Which strain along [001] under uniaxial stress brings the uniaxial stress of Al3InAs4 (Cm) to 1.6 GPa, give or take 0.2 GPa? Runs with SevenNet-l3i5+D3(BJ) in SevenNet 0.13.0 settle it. The available runs cover -2, -1, +1 and +2 % and nothing in between.

The first run, at +1 %, gives 0.8 GPa. So far the result is too low, and more stretching needs more tensile stress. That points the search toward +2 %, where the value becomes 1.6 GPa. This lies close enough to the target to end the search.